Among 10 films with (110) faces, a crystal is sought with a minimum direct gap of 0.9 eV, within a tolerance of 0.1 eV. The minimum direct gap of each candidate is calculated in turn with PBEsol, using the unnamed code.

The table below lists the mean nearest-neighbour distance of each candidate, taken from earlier calculations.

| candidate | crystal structure | film | mean nearest-neighbour distance (Å) |
|---|---|---|---|
| Sr2SnO4(110) | Cmce | 7.8 Å | 2.1077 |
| PaYO4(110) | I4_1/amd | 5.7 Å | 2.1640 |
| AlSb(110) | zinc blende | 10.9 Å | 2.6517 |
| SnPbO3(110) | Cmcm | 9.3 Å | 2.0938 |
| GaCuSe2(110) | I-42d | 5.9 Å | 2.3574 |
| YTaO4(110) | C2/c | 4.7 Å | 1.9331 |
| Be5Sn5Sb4P6(110) | – | 10 Å, Sb at the surface | 2.2781 |
| Ba2YNbO6(110) | Fm-3m | 6.0 Å | 2.1013 |
| CdTe(110) | zinc blende | 6.9 Å | 2.7677 |
| HfPtSn2Te8(110) | – | 11 Å, Hf at the surface | 2.7458 |

For films with (110) faces, earlier results suggest that a larger mean nearest-neighbour distance usually accompanies a smaller minimum direct gap, and the candidates are chosen with this in mind. For Sr2SnO4(110), the first candidate, the calculation yields 2.5 eV. Since the value exceeds the target, the next candidate should have a larger mean nearest-neighbour distance. The choice falls on GaCuSe2(110) (2.3574 Å), which gives 0.9 eV. This crystal thus satisfies the criterion, and the search ends here.